# Pressure at which Nb5MoB3C3 (P3m1) attains the wanted mean nearest-neighbour distance

At which pressure does the mean nearest-neighbour distance of Nb5MoB3C3 (P3m1) come to 2.1913 Å, within 0.0006 Å? This is answered by r2SCAN calculations carried out in VASP. Results can be obtained at 0, 2.5, 5 and 7.5 GPa and at no intermediate or additional settings.

Starting at 2.5 GPa, the result is 2.1992 Å.

It is known that pressure usually brings the atoms closer together. With the current value too high, 5 GPa was therefore chosen next, and 2.1954 Å was obtained.

The linear estimate based on the last two runs is 7.7 GPa. Taking the nearest available setting, 7.5 GPa, yields 2.1915 Å.

This result lies within the tolerance of the target value, so no further runs were made.